Searching crystals of two elements for a specified refractive index

The aim is to identify, among 13 crystals of two elements, a crystal whose refractive index is 2.27 within 0.03. Candidates are calculated sequentially with AM05, using VASP 6.6.1. For each candidate, the band gap from earlier calculations is given in the following table.

```
candidate     structure  band gap (eV)
CaS           rock salt          2.237
BeO            P4_2/mnm          7.158
CaF2           fluorite          7.375
SrO           rock salt          3.228
Li2S       antifluorite          3.342
CaCl2          fluorite          4.837
MgTe           wurtzite          2.442
MgS           NiAs type          3.392
CaO           rock salt          3.576
BAs         zinc blende          1.113
SiO2               Pa-3          4.451
AlN           rock salt          4.596
KCl           rock salt          5.152
```

For crystals of two elements, earlier results indicate that the refractive index is mostly lower where the band gap is larger. This trend is used to select the next candidate. BAs is calculated first. Its refractive index is 3.13. Since the value exceeds the target, the search moves to a larger band gap and takes AlN (4.596 eV). Its result is 2.27. This meets the target within the tolerance, and the crystal sought is thus identified.